The aim is to find the biaxial strain in the (111) plane at which Rb2AgSbCl6 (Fm-3m) has a density of 3.406 g/cm³, within 0.006 g/cm³. Method: r2SCAN in GPAW. The available settings are -2.4, -1.2, 0, +1.2 and +2.4 %, and no others can be run.

The first run, at −1.2 %, gives 3.435 g/cm³. So far the result is too high. Because stretching a crystal usually lowers its density, the search moves to +1.2 %, which gives 3.373 g/cm³. The last two results, joined by a straight line, hit the target at about −0.1 %. A run at 0 %, the nearest setting, gives 3.404 g/cm³. This meets the target of 3.406 g/cm³ within the tolerance, and the search ends after three runs.